For PbSe (rock salt), the Debye temperature is to be brought to 210.22 K, within 0.80 K, by choice of pressure. Each run is a calculation with PBE in Quantum ESPRESSO. Only the following settings are available for calculation: 0, 2, 4 and 6 GPa.

A first calculation at 0 GPa returns 198.05 K. The first run, made at the end of the available range, gave too low a value. This leaves the settings on one side only. Of these, 2 GPa is next, and it yields 205.00 K.

The linear estimate from the last two runs is about 3.5 GPa. The next run is at the nearest setting, 4 GPa, and gives 210.74 K. The tolerance is met, so no further run is needed.

The table below collects every run described so far, in the sequence in which they were performed.

```
pressure (GPa)	elastic Debye temperature (K)
0	198.05
2	205.00
4	210.74
```